We searched 13 crystals that contain indium for one with a longitudinal speed of sound of 5.167 km/s (within 0.100 km/s). Candidates were calculated one after another with PET-OMat-S in UPET. Each candidate's mean nearest-neighbour distance had been calculated earlier. These values are given below.

```
candidate           mean nearest-neighbour distance (Å)
GaInBP3 (Imm2)                                   2.2519
In3Ni2Au (Cmmm)                                  2.6867
In2CN (R-3m)                                     2.3748
V3In2N (P4_132)                                  2.3104
AlGaIn3N5 (R3m)                                  2.0449
AlGa4InSb6 (Cm)                                  2.7026
Al3InCu2 (Fmm2)                                  2.5942
In5Sb3As2 (R3m)                                  2.7657
GaInSbP (R3m)                                    2.5585
AlGa6InSb8 (F-43m)                               2.7047
GaInP2 (P-4m2)                                   2.4499
Y2Sc2AlInN6 (Cm)                                 2.2232
YAl2InN4 (P-42m)                                 2.0142
```

Earlier results for crystals that contain indium showed that those with a larger mean nearest-neighbour distance mostly have a lower longitudinal speed of sound. This guided the choice of candidates.

The search began with AlGa4InSb6. Its longitudinal speed of sound was 3.860 km/s. The value was below the target. We moved to a smaller mean nearest-neighbour distance and took GaInP2 (2.4499 Å), which gave 5.181 km/s. So this was the crystal in question, found after two runs.